Using PBE in Elk, we look for the biaxial strain in the (001) plane that brings the density of states near the Fermi level of Ir (fcc) to 0.92 states/eV per atom, with a tolerance of 0.01 states/eV per atom. The crystal structures had been relaxed beforehand with PBEsol. The available settings are limited to -3, -1.5, 0, +1.5 and +3 %.

Starting at 0 %, the result is 0.89 states/eV per atom. Since the value is too low and one run shows no direction, we add a run at -3 %. It comes out at 0.86 states/eV per atom. Drawing a straight line through the last two results, we expect the target near +3.0 %. We take the closest available setting, +3 %, and get 0.97 states/eV per atom. At 0 % we are on one side of the target and at +3 % on the other. A run at +1.5 %, between the two, gives 0.92 states/eV per atom. This is close enough to the target, and no further runs are needed.